### Finding the share of O replaced by S that gives CdO (zinc blende) the wanted volume per atom

We're searching for the share of O replaced by S that gives CdO (zinc blende) a volume per atom of 17.841 Å³, plus or minus 0.400 Å³, by running PBEsol in VASP 6.6.1 at several settings. We can only run the calculation at a fixed set of settings, namely 0, 25, 50, 75 and 100 %.

The first run, at 0 %, gives 16.322 Å³. So the opening run was at the edge of the range, and it gave too low a value. There is no room to go further out, which means every remaining candidate is on one side. We take 25 % next and get 18.113 Å³. That is within the tolerance, so the search ends here, after two runs.